## Search over biaxial strain in the (0001) plane for a set volume per atom in W3MoS8 (P-6m2)

At what biaxial strain in the (0001) plane does the volume per atom of W3MoS8 (P-6m2) reach 17.986 Å³, within 0.020 Å³? Calculations with CHGNet 0.3.0+D3(BJ) in the chgnet package answer this. Runs are available only at 0, +0.75, +1.5 and +2.25 %.

First run: 18.119 Å³ at +2.25 %. So far the result is too high. Since stretching a crystal usually gives it more volume, the search moves to +0.75 %. The value there is 17.830 Å³. The next setting comes from a straight line through the last two runs, which gives about +1.56 %. The nearest available choice is +1.5 %. The run there gives 17.977 Å³. This is within the tolerance of the target. The search ends.